From 14 crystals that contain carbon, a crystal with a density of 5.2 g/cm³, within 0.2 g/cm³, was sought. Each candidate was calculated individually with rVV10 in the unnamed plane-wave code. The mean atomic mass was already known for every candidate and is listed below.

```
candidate      structure  mean atomic mass (u)
TeH5C5N3             P-1                  16.8
AlBSeC              P3m1                  32.2
ZnH10C10I4N2      P2_1/c                  27.1
H2C9S2I2N2           P-1                  26.8
AuC2N3              Cmcm                  43.8
PtH12C12N2Cl4        P-1                  16.8
SnH9C3Br          P2_1/m                  17.4
SiC                 P3m1                  20.0
SiH9C3Cl          P2_1/m                   7.8
H16C11S2             P-1                   7.3
SiSnPbC              R3m                  91.5
AgCNO                 Pm                  37.5
ZnCN2               R-3m                  26.4
GeSn5C4             P3m1                  71.4
```

Earlier results for crystals that contain carbon had shown a tendency for those with a higher mean atomic mass to have a higher density as well, and the search made use of this.

The search began with ZnCN2, which gave 4.0 g/cm³.

Since the value fell short of the target, the next candidate had a higher mean atomic mass. This was AuC2N3 (43.8 u), which gave 5.1 g/cm³.

With this result, the crystal that was looked for had been found.